Selecting a crystal from crystals that contain tantalum by its density

The question is which of 14 crystals that contain tantalum has a density within 0.4 g/cm³ of 16.3 g/cm³. Calculations with r2SCAN in VASP 6.6.1 are made for one candidate after another.

For all candidates, the mean atomic mass is known in advance. It is listed in the following table.

```
candidate,mean atomic mass (u)
TaNb3P4 (C2),72.9
TaWCN (Pmm2),97.7
Ta2Nb4AsP5 (Cm),80.3
Ta2CrMoP4 (P3m1),79.2
Ta2CN (C2/m),97.0
Na2TaNbO6 (P4mm),41.6
Ta5V3N8 (Fmm2),73.1
TaGe2 (P6_222),108.7
TaW2Mo (P2/m),161.1
TaNb2N3 (P-3m1),68.1
LiTaS3 (R3c),56.8
CaTaNO2 (P4mm),53.4
TaClF3 (cubic perovskite),54.7
LuTa3O9 (P2_1/m),66.3
```

For crystals that contain tantalum, earlier results link mean atomic mass and density. Those with a higher mean atomic mass mostly have a higher density. This relation guides the choice. The search starts with TaWCN, which gives 15.2 g/cm³. Since the result is too low, TaGe2 is chosen next for its higher mean atomic mass of 108.7 u. It yields 11.3 g/cm³. The rule of thumb fails for TaGe2, whose result moved away from the target. The mean atomic mass does not determine everything. Being below the target, this calls for a candidate with a higher mean atomic mass. TaW2Mo, at 161.1 u, gives 16.5 g/cm³. The result meets the target of 16.3 g/cm³ within the tolerance. This crystal is the one sought, and the search ends after three runs.